Runs with PBE in GPAW determine at which biaxial strain in the (001) plane the Fermi velocity of FePdB2 (Amm2) comes to 3.76 ×10⁵ m/s, within 0.01 ×10⁵ m/s. Only the settings -1.2, 0, +1.2 and +2.4 % are accessible to the calculations.

At 0 %, the first run yields 3.67 ×10⁵ m/s. Since the value is too low and one point gives no direction, +1.2 % is tried next, giving 3.55 ×10⁵ m/s. Fitting a straight line to the last two runs puts the target near -0.9 %. At -1.2 %, the nearest available setting, the result is 3.76 ×10⁵ m/s. This satisfies the target within tolerance, and the search ends.